For Sc2GaInO6 (R3), we look for the biaxial strain in the (0001) plane that brings the density to 5.311 g/cm³, allowing a deviation of 0.006 g/cm³, and we do so by running PET-OMat-S calculations in UPET. In answering this, we are restricted to the settings at which a run can be made, namely -2.25, -1.5, -0.75 and 0 %.

Our first run is made at -2.25 % and returns 5.357 g/cm³. We know that stretching a crystal usually lowers its density. With the current value too high, this points us toward -1.5 %, and the run there gives 5.314 g/cm³. That falls within the tolerance, so no further runs are needed, and the search is complete after two runs.